Finding a crystal with a given formation energy among crystals that contain zirconium

Among 8 crystals that contain zirconium, we look for one whose formation energy equals -0.4991 eV/atom to within 0.0500 eV/atom. The formation energy is calculated with PET-OMat-S in UPET 0.3.1, one candidate after another.

The table below gives the mean nearest-neighbour distance of every candidate, taken from earlier calculations.

```
candidate    structure  mean nearest-neighbour distance (Å)
ZrAl3           I4/mmm                               2.8409
Zr5HfN6          P-6m2                               2.2916
ZrHfSn2S8         C222                               2.5526
ZrTa2C3           Cmcm                               2.2475
ZrHf2TiVN5        Imm2                               2.1747
ZrZnCu2Se4        Ama2                               2.4382
ZrTiN2            P3m1                               2.2001
ZrTi3Si4Ge4         C2                               2.5983
```

Since earlier results for crystals that contain zirconium mostly pair a larger mean nearest-neighbour distance with a higher formation energy, we can use the mean nearest-neighbour distance to steer the search among these candidates.

1. Beginning with ZrHf2TiVN5, we find a formation energy of -1.6175 eV/atom.
2. As the last result is too low, we pick ZrTi3Si4Ge4, whose mean nearest-neighbour distance of 2.5983 Å is larger, and find -0.4698 eV/atom.

The result lies close enough to the target of -0.4991 eV/atom, and this crystal is therefore the one sought.